We set out to find which strain along [0001] under uniaxial stress gives AlIn2N3 (P-3m1) a phonon-limited electron mobility at 300 K along the stress of 1447.52 cm²/(V s), within 6.00 cm²/(V s), by calculating with PBEsol in Quantum ESPRESSO 7.5. Mobilities combine HSE06 bands (VASP) with GGA electron–phonon couplings (Quantum ESPRESSO). Any answer has to come from a short list, since runs are available at -2.4, -1.2, 0, +1.2 and +2.4 % and nowhere in between.

We begin at 0 %, which yields 1411.38 cm²/(V s). That is too low, and a single run does not show which way to go, so a second is made at +1.2 %. It gives 1449.20 cm²/(V s). The result is within the tolerance, so the search finishes after two runs.